This search looked for the strain along [1-100] under uniaxial stress that brought the transverse strain of SiSnC2 (P3m1) to 0.579 %, with a tolerance of 0.060 %, using PBEsol in VASP 6.6.1. Calculations could be carried out only at -3, -1.5, +1.5 and +3 %.

Starting at +1.5 %, the calculated value was −0.279 %. At this point the result was too low. It is known that a crystal that is stretched in one direction usually shrinks across it. The search therefore moved to −1.5 %, which gave 0.292 %. Following a straight line through the last two points, the target was expected at about −3.0 %. The next run, at −3 %, gave 0.603 %. With the result within the tolerance around the target of 0.579 %, the search was complete after three runs.

The runs are tabulated below in the order in which they were performed.

| strain (%) | transverse strain (%) |
|---|---|
| 1.5 | −0.279 |
| −1.5 | 0.292 |
| −3 | 0.603 |